Among 14 crystals of space group Cm that contain sulfur, we seek one whose volume per atom is 23.81 Å³, to within 0.50 Å³. Runs in MACE 0.3.16 with MACE-MPA-0 give the volume per atom candidate by candidate. The following list shows the mean atomic mass, known for all candidates.

```
candidate    mean atomic mass (u)
Hg4Se3S                     133.9
CdSiGe2S5                    49.6
ZnHg3Se2S2                  111.2
SiGe2SnS5                    50.3
Zn4Cd2Se3S3                  68.3
SiGeSN2                      32.2
CoNiGeS4                     45.5
MgCu2SiSe3S                  56.1
Cd4Se3S                      89.8
Sn4Se3S5                     72.7
Zn2SO                        44.7
SiGe2PbS5                    60.1
MgZn2CdS4                    49.5
Mg5SeS4                      32.9
```

Earlier results on crystals of space group Cm that contain sulfur guide the selection. Where the mean atomic mass is higher, the volume per atom is mostly larger as well. For MgCu2SiSe3S, the first candidate, the calculation gives 21.67 Å³. The value is too low. Next comes Zn4Cd2Se3S3, with a higher mean atomic mass of 68.3 u, and it gives 23.85 Å³. The value falls within the tolerance, which makes this the crystal the search looks for.